I want the biaxial strain in the (001) plane that brings the density of Sc2InN3 (I4/mmm) to 5.728 g/cm³, within 0.008 g/cm³, and I find it through PBEsol calculations in VASP 6.6.1. Runs are possible at -0.75, 0, +0.75 and +1.5 %, and at no settings outside this list.

I start at 0 %, which gives 5.842 g/cm³.

At this point the result was too high. It is known that stretching a crystal usually lowers its density, so the next run used +1.5 % and gave 5.731 g/cm³.

That is within the tolerance, so the search stops here.